**Adjustment of share of Ni replaced by Al to a target Young's modulus in Ni (fcc)**

Calculations with EAM, carried out in LAMMPS 22 Jul 2025, are used to find the share of Ni replaced by Al at which Ni (fcc) has a Young's modulus of 215.08 GPa, to within 7.00 GPa. At settings other than 0, 25, 75 and 100 %, no runs could be done.

A first run is made at 75 %. It gives 175.03 GPa.

The value lies below the target. To establish the direction of change, a further run is made at 100 %, which yields 78.43 GPa.

The result moved away from the target. A run on the other side, at 25 %, yields 189.04 GPa.

Drawing a straight line through the two most recent results gives an estimate of about 7 %. At the nearest available setting, 0 %, the value is 218.08 GPa.

With this value the tolerance is met, and the search is complete.